10 crystals that contain zinc are candidates. Goal: minimum direct gap 4.359 eV within 0.070 eV. The minimum direct gap of each is computed in turn with AM05 in VASP 6.6.1. Structures: relaxed with r2SCAN prior to these calculations.

The mean atomic mass of each candidate is already known:

```
candidate           mean atomic mass (u)
CaZnSi2O6 (C2/c)                      26
Zn2Si2As3P (C2)                       55
ZnCd5Te4Se2 (P3m1)                   108
InGaZnO4 (R3m)                        45
ZnRh2O4 (spinel)                      48
Zn2SiSnO6 (R3)                        37
ZnAlNO (Pmc2_1)                       31
ZnMoO4 (I4_1/a)                       38
MgZn2CdS4 (P3m1)                      49
ZnCdSe2 (P-4m2)                       84
```

Guide for the choice: in earlier results on crystals that contain zinc, those with a higher mean atomic mass mostly had a smaller minimum direct gap.

First candidate: ZnAlNO. Its minimum direct gap is 2.434 eV. That is too low. Next comes a crystal with a lower mean atomic mass: CaZnSi2O6, at 26 u. It gives 4.398 eV. This crystal is the one sought. Search complete.